Calculations with PET-OMat-S in UPET 0.3.1, carried out for one candidate at a time, are used to find which of 10 crystals of space group Pm that contain tellurium has a bulk modulus of 36 GPa within 1 GPa. Earlier calculations give the mean nearest-neighbour distance of each candidate, as listed in the following table.

```
candidate        mean nearest-neighbour distance (Å)
Zn6Cd2TeSeS6                                    2.41
Cd10Te3Se5S2                                    2.68
Mg2Zn2Cd4Te5Se3                                 2.66
Zn2Hg4Te3Se3                                    2.66
Mg2Zn2Te2SeS                                    2.53
Mg3Zn2Cd3Te8                                    2.76
CdHg5Te6                                        2.88
Sn6Pb2Te2Se5S                                   2.80
Mg2ZnCdTe4                                      2.76
Fe2TeSe3                                        2.40
```

Among crystals of space group Pm that contain tellurium, a larger mean nearest-neighbour distance has in earlier results mostly gone together with a lower bulk modulus, and the selection follows this relation. The search begins with Mg2Zn2Cd4Te5Se3, whose bulk modulus comes out as 39 GPa. Since the result is too high, Cd10Te3Se5S2 is chosen next for its larger mean nearest-neighbour distance (2.68 Å). Its calculation yields 42 GPa. Against the expected trend, Cd10Te3Se5S2 gives a result further from the target. The mean nearest-neighbour distance is evidently not the only factor, and the search goes on. As the result exceeds the target, the next candidate has a larger mean nearest-neighbour distance. This is Mg3Zn2Cd3Te8, at 2.76 Å, which gives 36 GPa. The result matches the target of 36 GPa within the tolerance, so this is the crystal that was looked for.